## Finding a crystal with a chosen estimated Vickers hardness among crystals that contain antimony

Among 12 crystals that contain antimony, a crystal is sought whose estimated Vickers hardness is 4.72 GPa, within 0.09 GPa. Each candidate is calculated in turn with PET-MAD-S 1.6, using UPET. The bulk modulus of every candidate is known from previous calculations and is tabulated as follows.

```
candidate          bulk modulus (GPa)
InSb (wurtzite)                    44
Al2In4SbP5 (Cm)                    64
AlIn3SbP3 (Amm2)                   61
AlIn5SbAs3P2 (P1)                  58
AlIn3Sb3As (R3m)                   48
Al3GaInSb5 (Cm)                    49
Al6SbAs3P2 (P31m)                  68
AlIn5SbAs3PN (P1)                  64
In6Sb2As2PN (Cm)                   57
In4SbAsP2 (P-42m)                  57
Al2GaBSb4 (Cm)                     60
Ga2InSb2P (I-4m2)                  52
```

The choice is guided by earlier results for crystals that contain antimony: in these, a higher bulk modulus mostly accompanies a higher estimated Vickers hardness. The calculation for In4SbAsP2, the first candidate, gives an estimated Vickers hardness of 3.81 GPa. Since the result is too low, Al2In4SbP5 is chosen next for its higher bulk modulus of 64 GPa. The result is 4.74 GPa. With 4.74 GPa, Al2In4SbP5 meets the target of 4.72 GPa. In all, two runs were made.